### Searching among films that contain oxygen for a target ionisation energy

Here the question was which of 12 films that contain oxygen reaches an ionisation energy of 7.8 eV, to within 0.1 eV. The candidates were done one after another with HSE03 in the unnamed plane-wave code. The crystal structures themselves had been relaxed beforehand with a different method, PBEsol.

Previous calculations provide the band gap of all candidates, as follows:

| candidate | crystal structure | film | band gap (eV) |
|---|---|---|---|
| SiGeO4(010) | Cmmm | 15.3 Å | 3.8 |
| TaAlO4(001) | C2/m | 18.4 Å | 5.2 |
| Y2Si2O7(110) | C2/m | 5.4 Å | 5.0 |
| ZrSeO(001) | P2_13 | 8.7 Å | 2.1 |
| NbVO5(010) | Cm | 9.2 Å | 2.9 |
| HfO2(100) | P4_2/nmc | 8.9 Å | 4.4 |
| Li10V3Al5Co2O20(100) | – | 10 Å, Co at the surface | 0.4 |
| ZrTiO4(100) | Pmn2_1 | 5.8 Å | 5.5 |
| ZnCdO2(11-20) | P3m1 | 5.1 Å | 2.3 |
| TiO2(101) | P4_2/mnm | 9.9 Å | 3.5 |
| Y2Hf2O7(010) | C2/m | 9.4 Å | 4.8 |
| MgZn2CuO4(110) | – | 8 Å, Mg at the surface | 2.8 |

Among films that contain oxygen, a larger band gap has mostly gone with a higher ionisation energy in earlier results. I used that to guide the choice. The first candidate is ZrSeO(001), and its ionisation energy comes out at 5.0 eV. Too low, so the next choice is a crystal whose band gap is larger. That is Y2Si2O7(110), at 5.0 eV, and it comes out at 7.1 eV. This is less than the target, which points toward a larger band gap. ZrTiO4(100), with 5.5 eV, gives 8.5 eV. A linear estimate from the last two runs gives a band gap of roughly 5.2 eV. The nearest crystal still available is TaAlO4(001) (5.2 eV), with a result of 7.8 eV. This crystal is the answer, since its result is within the tolerance of the target.